### Dependence of the band gap of NaI (rock salt) on share of I replaced by Br

For NaI (rock salt), the share of I replaced by Br is sought that gives a band gap of 3.88 eV, with a tolerance of 0.03 eV. All runs use TPSS in VASP 6.6.1. The protocol allows calculations at 0, 25, 50, 75 and 100 % and at no intermediate or further settings.

The first run is made at 75 % and gives 4.23 eV. The result lies above the target. A single run cannot indicate the direction of change, so a second is made at 100 %, returning 4.40 eV. On a linear estimate the target lies at about 24 %. Of the settings available, 25 % is nearest. It gives 3.97 eV. Drawing a straight line through the two latest results puts the target near 9 %, so the next run is at 0 %. It gives 3.90 eV. This meets the target of 3.88 eV within the tolerance, and the search stops here.